The aim is to find which of 12 crystals of space group Cm that contain nitrogen has a formation energy of -0.740 eV/atom, within 0.040 eV/atom. The formation energy is calculated for one candidate at a time with MACE-MPA-0 in MACE.

The following table gives the volume per atom of every candidate. These values come from earlier calculations.

| candidate | volume per atom (Å³) |
|---|---|
| HfTaNb5N7 | 11.21 |
| YSc2In3N6 | 12.84 |
| YAl2Ga4InN8 | 12.63 |
| Ta3Nb4VC2N6 | 10.87 |
| ScGaBN3 | 10.27 |
| Sc3AlGa2N6 | 12.78 |
| GaIn5AsN5 | 17.08 |
| ZrHfN2O | 12.27 |
| HfTi3VN5 | 9.87 |
| YSc2In2N5 | 12.77 |
| Al2Ga2P3N | 17.89 |
| Ta2Nb3N5 | 10.92 |

For crystals of space group Cm that contain nitrogen, earlier results indicate that the formation energy is mostly higher when the volume per atom is larger. This rule guided the next choice. Starting with ZrHfN2O, the calculated formation energy is -2.191 eV/atom. Since the value is too low, the next candidate should have a larger volume per atom. Al2Ga2P3N (17.89 Å³) is chosen and gives -0.533 eV/atom. A straight line through the last two results puts the target at a volume per atom of about 17.19 Å³. Of the crystals left, GaIn5AsN5 comes nearest, at 17.08 Å³, and gives 0.030 eV/atom. The value for GaIn5AsN5 is further from the target than expected from its volume per atom, which shows that volume per atom is not all that counts. Since the value is too high, the next candidate should have a smaller volume per atom. YSc2In3N6 (12.84 Å³) is chosen and gives -0.771 eV/atom. This crystal is therefore the one that was looked for.